The question addressed here is which biaxial strain in the (0001) plane gives CdH2O2 (P-3m1) a band gap of 1.46 eV, to within 0.01 eV. Runs are carried out with PBEsol+D3(BJ) in GPAW 26.7.0. Prior to these calculations, all structures had been relaxed using PBE+D3(BJ). Only the settings -1, 0, +1 and +2 % are available for these runs.

The first run, at 0 %, gives 1.57 eV. Too high so far. A second run, needed to establish the direction, is made at +2 % and returns 1.46 eV. That lies within tolerance of the target of 1.46 eV, and the search stops after two runs.